To find the biaxial strain in the (0001) plane that gives MnTl4SnF12 (R-3m) a strain normal to the plane of -0.93 % within 0.10 %, I ran a series of r2SCAN calculations with VASP. I could run the calculations only at the following settings: -1, -0.5, +0.5 and +1 %.

The starting point was -0.5 %, where the value came out as 0.62 %. It is known that a crystal that is stretched in a plane usually gets thinner across it. Because the current value was too high, this pointed to +0.5 % as the next setting, and the run there gave -0.61 %.

The direction was correct, the distance not. At +1 %, further along, the result was -1.17 %. This search found no suitable setting. For the neighbouring settings +0.5 % and +1 %, the results lie on either side of -0.93 %, each outside the tolerance. I take +1 %, at -1.17 %, as the closest, and linear interpolation suggests about +0.79 %.